# Tuning the change in volume per atom of TiNbGe2 (Cmmm) by pressure

Exercise: at which pressure does the change in volume per atom of TiNbGe2 (Cmmm) reach −3.13 %, within 0.20 %? Calculations with MACE-MPA-0 in MACE 0.3.16 answer this. The available settings are limited to 2.5, 5, 7.5 and 10 GPa.

At 10 GPa, the first run gives −5.66 %. Too low already at the end setting: this leaves only the settings on one side. Trying 5 GPa next gives −3.09 %. This lies within the tolerance, so the search ends after two runs.